Using PBE in VASP, we compute the volume per atom of 10 crystals that contain holmium one by one until a candidate reaches 12.5 Å³ within 0.6 Å³. The following table gives the known mean atomic mass of each candidate.

| candidate | structure | mean atomic mass (u) |
|---|---|---|
| HoAs | rock salt | 120 |
| HoNiCu5 | Pnma | 77 |
| HoCr2Fe10 | Immm | 64 |
| Ho2Mn12Sb3P4 | P-6 | 70 |
| Ho3GaCo3Ge8 | Pm-3m | 88 |
| K3HoV2Se8 | P2_1 | 73 |
| HoMnB4 | Pbam | 44 |
| HoVC4 | Pbam | 44 |
| Ho8FeRh4B12 | C2/m | 77 |
| HoIn6Fe4 | I-42m | 98 |

Among crystals that contain holmium, earlier results indicate that the mean atomic mass and the volume per atom mostly rise together, with a higher mean atomic mass pointing to a larger volume per atom. This guides the search.

The first candidate is Ho3GaCo3Ge8, whose volume per atom comes out at 17.0 Å³.

This is too high, so we turn to a crystal with a lower mean atomic mass: K3HoV2Se8, with a mean atomic mass of 73 u, gives 30.5 Å³.

The result for K3HoV2Se8 moves away from the target, against the rule of thumb, so the mean atomic mass is not all that counts. We continue the search. Since the result is too high, the next candidate has a lower mean atomic mass. HoMnB4 (44 u) gives 9.5 Å³.

To bring the value up, we move to HoCr2Fe10, which has a higher mean atomic mass (64 u). Its result is 12.6 Å³.

The value matches the target of 12.5 Å³ within the tolerance, so this crystal ends the search after four runs.